Which of 12 films that contain chlorine has an ionisation energy of 5.12 eV, within 0.07 eV? The ionisation energy is calculated with PBE in GPAW for one candidate at a time. Prior to the calculations, PBEsol was used to relax the crystal structures.

For each candidate, earlier calculations give the band gap shown in the table.

```
candidate,crystal structure,film,band gap (eV)
Al2Ga2P2NCl3(100),–,"10 Å, N at the surface",2.202
Hg2P3Cl(001),C2/c,11.2 Å,0.351
Cd2AsCl(11-20),P3m1,8.9 Å,0.737
Li2AgCl3(010),Immm,10.5 Å,3.003
Na5Br2Cl3(001),C2/m,12.8 Å,4.504
Al2Ga2AsP2Cl3(100),–,"10 Å, As at the surface",1.343
CuCl(110),zinc blende,5.6 Å,1.766
Cs2TiBr3Cl3(11-20),R3m,14.8 Å,1.728
SrCl2(010),Pnnm,16.6 Å,5.110
Cs2HfCl6(111),Fm-3m,11.9 Å,4.302
NaLiCl2(11-20),R-3m,11.3 Å,4.763
Zn2NCl(010),Pna2_1,10.9 Å,2.174
```

For films that contain chlorine, earlier results indicate that the ionisation energy is mostly higher where the band gap is larger. The search uses this as a guide.

First comes Cs2TiBr3Cl3(11-20), with an ionisation energy of 6.46 eV. Next, because the value is too high, comes Hg2P3Cl(001), whose band gap of 0.351 eV is smaller. Its result is 5.09 eV. The crystal thus meets the target within the tolerance, and the search ended.